I looked for a crystal with a volume per atom of 11.48 Å³, within 0.40 Å³, among 12 crystals of three elements, working through them one at a time with MACE-MPA-0+D3(BJ) in MACE. Below is a table of the candidates with their mean atomic mass, known in advance.

| candidate | structure | mean atomic mass (u) |
|---|---|---|
| TiSiC2 | P6_3mc | 25.0 |
| LaLuO3 | P2_1/m | 72.4 |
| Mo4Se7S | R3m | 80.7 |
| ZrSi2O6 | C222 | 27.0 |
| BiSbTe3 | P2_1/m | 142.7 |
| GaAl3N4 | P-4m2 | 25.8 |
| CaSb2O6 | P-31m | 42.2 |
| CsClO4 | F-43m | 38.7 |
| ScAlN2 | Pmn2_1 | 25.0 |
| AlCuO2 | P6_3/mmc | 30.6 |
| ScIn3N4 | Pm-3m | 55.7 |
| YAlS3 | R32 | 42.4 |

In earlier results for crystals of three elements, the ones with a higher mean atomic mass mostly have a larger volume per atom too, so I picked candidates with that in mind.

To begin with I took CsClO4, which gave 21.05 Å³. Since the result was above the target, I moved to TiSiC2, with a lower mean atomic mass of 25.0 u, and got 11.54 Å³. This is therefore the crystal the search was meant to find, reached after two runs.